For Al2B2AsN3 (Pmm2), the pressure was sought at which the band gap equalled 0.833 eV to within 0.050 eV. All runs used rev-vdW-DF2 in CP2K. The structures were not relaxed in these runs. They had been relaxed earlier with rVV10. The calculations could be set up at 0, 2, 4, 6 and 8 GPa and at no other settings.

The starting point was 8 GPa. The result was 0.244 eV. The search started from an end setting, where the value was found to be too low. This left settings on one side only. 6 GPa followed and yielded 0.436 eV.

A straight-line estimate through the last two results gave roughly 1.9 GPa. Rounded to the nearest available setting, 2 GPa, this yielded 0.859 eV. This was within the tolerance, and the search ended after three runs.